### Finding a target minimum direct gap among films that contain lead

This entry searches 13 films that contain lead for a minimum direct gap of 1.19 eV, within 0.08 eV. Each candidate is calculated in turn with r2SCAN in VASP.

Earlier calculations give the mean nearest-neighbour distance of each candidate. They are listed below.

\begin{tabular}{lrrr}
\hline
candidate & crystal structure & film & mean nearest-neighbour distance (Å) \\
\hline
CdPbTeSe(11-20) & R3m & 6.4 Å & 2.76 \\
Sn2Pb3S5(010) & C2/m & 11.7 Å & 2.63 \\
Pb4Te3S(100) & C2/m & 7.3 Å & 2.95 \\
SnPb2Se3(11-20) & P-3m1 & 8.6 Å & 2.81 \\
SrPbTe2(110) & – & 9 Å, Pb at the surface & 3.16 \\
PbS(001) & rock salt & 18.0 Å & 2.76 \\
Li2GePbS4(100) & I-42m & 13.0 Å & 2.37 \\
Pb4TeSe2S(001) & C2/m & 14.2 Å & 2.85 \\
SnPb2Te2Se(100) & Imm2 & 8.9 Å & 2.91 \\
Pb4Te2SeS(010) & C2/m & 6.6 Å & 2.91 \\
Pb3TeSe2(110) & P2/m & 11.4 Å & 2.93 \\
PbSe(110) & rock salt & 11.0 Å & 2.97 \\
MgSnPbSe3(11-20) & P3m1 & 4.1 Å & 2.68 \\
\hline
\end{tabular}

Within films that contain lead, the minimum direct gap is mostly smaller where the mean nearest-neighbour distance is larger. Earlier results show this trend. It guides which candidate comes next.

SnPb2Te2Se(100) is calculated first. It gives 0.74 eV. Below the target. The search turns to SnPb2Se3(11-20), whose mean nearest-neighbour distance is 2.81 Å, a smaller value. Its result is 1.23 eV. This crystal is the match. The search took two runs.